Which of 15 crystals that contain yttrium has a band gap of 4.330 eV, within 0.200 eV? The band gap is calculated with LDA in VASP 6.6.1, one candidate at a time. Earlier calculations provide the following mean nearest-neighbour distance for the candidates.

| candidate | structure | mean nearest-neighbour distance (Å) |
|---|---|---|
| YGaBiN3 | P3m1 | 2.30 |
| Y3GaN4 | R-3m | 2.32 |
| LaYMgO4 | I4mm | 2.05 |
| CaY4CdSe8 | F-43m | 2.71 |
| Y2GaInO6 | R3 | 2.06 |
| La2YAlO6 | R-3 | 2.03 |
| Lu3YO6 | Pm | 2.17 |
| DyY | WC type | 3.41 |
| YNi2 | cubic Laves | 2.61 |
| YGaInN3 | Cm | 2.03 |
| YTaGe2O6 | Fm-3m | 2.16 |
| Y2GaP3 | P-6m2 | 2.70 |
| NaYSe2 | R-3m | 2.85 |
| YScCu2 | P4/mmm | 2.84 |
| YPt5 | P6/mmm | 2.71 |

In earlier results for crystals that contain yttrium, the mean nearest-neighbour distance and the band gap mostly move in opposite directions: a larger mean nearest-neighbour distance comes with a smaller band gap. The search uses this.

The first candidate is CaY4CdSe8. Its band gap comes out as 1.140 eV.

Since the value is too low, the search moves to a smaller mean nearest-neighbour distance. La2YAlO6, with 2.03 Å, gives 4.318 eV.

This crystal is the one sought, and the search ends.